Search over pressure for a chosen lattice parameter a of Co2NiGe6 (P-3m1)

This search looks for the pressure at which the lattice parameter a of Co2NiGe6 (P-3m1) hits 3.9066 Å to within 0.0050 Å, using LDA as implemented in CP2K. The setup allows runs at 0, 3, 6, 9 and 12 GPa and at nothing in between.

A first calculation at 0 GPa yields 3.9376 Å. The current result is too high. It helps to recall that pressure usually shortens the lattice parameters. Following that, we moved to 3 GPa, with a result of 3.9095 Å. 3.9095 Å at 3 GPa meets the target of 3.9066 Å, so we stop here after two runs.